### Choosing the pressure for La2AlRuO6 (P4/mmm) to reach a set mean nearest-neighbour distance

The target is a mean nearest-neighbour distance of 2.0323 Å for La2AlRuO6 (P4/mmm), to within 0.0009 Å. Runs with LDA in VASP 6.6.1 at different values of the pressure are used to locate it. The available settings for this search are 0, 1.5, 3 and 6 GPa, so the answer has to be taken from these alone.

The initial setting is 0 GPa, and it gives 2.0415 Å. With the value too high, the choice of the next setting follows from the fact that pressure usually brings the atoms closer together. Accordingly, 3 GPa is tried next, and it yields 2.0326 Å. The search is therefore complete after two runs.